Among 12 crystals that contain manganese, we seek one whose net spin moment per atom is 1.137 μB, within 0.060 μB. Calculations with r2SCAN in VASP 6.6.1 check the candidates one at a time. Earlier calculations give the density of states near the Fermi level of each candidate. The table lists them.

| candidate | structure | DOS within 0.2 eV of the Fermi level (states/eV per atom) |
|---|---|---|
| MnAl2 | fluorite | 0.4 |
| MnFeCo3Ni3 | P-4m2 | 0.6 |
| MnGa2 | P4/mmm | 0.4 |
| MnHO2 | Cmcm | 0.3 |
| MnGa | CsCl type | 0.5 |
| MnInNi2 | Heusler | 0.7 |
| Mn3Sn | Cu3Au type | 1.1 |
| MnAu3 | Cu3Au type | 0.4 |
| MnFe2CoPt2 | P4/mmm | 0.4 |
| Sr2MnMoO6 | Fm-3m | 0.3 |
| MnCo3Ni | R3m | 0.7 |
| MnFe2Si | Heusler | 0.9 |

For crystals that contain manganese, earlier results point one way. When the density of states near the Fermi level is higher, the net spin moment per atom is mostly larger too. That helps decide which candidate to try.

1. MnFeCo3Ni3 comes first. It gives 1.751 μB.
2. To bring the value down, we need a lower density of states near the Fermi level. MnAl2 has 0.4 states/eV per atom and gives 1.119 μB.

That is close enough to 1.137 μB. The search among the crystals ends here.